Target: a surface energy of 0.987 J/m², within 0.070 J/m², among 11 films that contain scandium. Each candidate is calculated in turn with PET-OMAD-S in UPET 0.3.1. For each candidate, the mean nearest-neighbour distance is already known from earlier calculations:

| candidate | crystal structure | film | mean nearest-neighbour distance (Å) |
|---|---|---|---|
| Sc2AlN3(001) | I4/mmm | 13.0 Å | 2.06 |
| Sc2GeTe4(100) | I-4m2 | 5.9 Å | 2.76 |
| YSc2AlN4(010) | C2/m | 8.0 Å | 2.05 |
| Sc2SeS2(100) | I-4m2 | 7.6 Å | 2.46 |
| ScTlS2(11-20) | P6_3/mmc | 3.8 Å | 2.60 |
| ScAlInN3(11-20) | P3m1 | 9.4 Å | 2.05 |
| ScAl2GaN4(110) | P4mm | 4.3 Å | 2.02 |
| ScHfSi(11-20) | P6_3/mmc | 4.7 Å | 2.78 |
| ScC(001) | rock salt | 18.5 Å | 2.30 |
| YScAlN3(11-20) | P3m1 | 6.4 Å | 2.01 |
| ScAlGaN3(010) | C2/c | 13.9 Å | 2.04 |

For films that contain scandium, earlier results link a larger mean nearest-neighbour distance to a lower surface energy in most cases. The choice of candidates follows that trend.

A first calculation for ScAlGaN3(010) returns 1.879 J/m².

With the result too high, the search moves to Sc2SeS2(100), whose mean nearest-neighbour distance is 2.46 Å, a larger value. It yields 0.475 J/m².

Drawing a straight line through the last two points places the target near a mean nearest-neighbour distance of 2.31 Å. ScC(001) (2.30 Å) is nearest among those left and gives 1.377 J/m².

Search status: closed without a match. Based on the results so far and the rule guiding the search, the wanted crystal should have a mean nearest-neighbour distance between 2.30 Å and 2.46 Å. None of the untried candidates falls in that range. The closest result was that of ScC(001), at 1.377 J/m².